For Si3N4 (P6_3/m), we want the share of Si replaced by Sn that gives a band gap of 4.09 eV within 0.20 eV. Calculations with LDA in Quantum ESPRESSO settle this. The structures used here come from an earlier relaxation with r2SCAN. The set of possible settings is limited to 0, 16.7, 66.7 and 83.3 %.

We start at 16.7 % and obtain 3.01 eV. The result lies too low. A single run shows no direction, so we add one at 66.7 %, giving 1.11 eV. The last step went the wrong way, so we turn to 0 %, on the other side. It gives 4.15 eV. That is close enough to the target of 4.09 eV, and the search stops.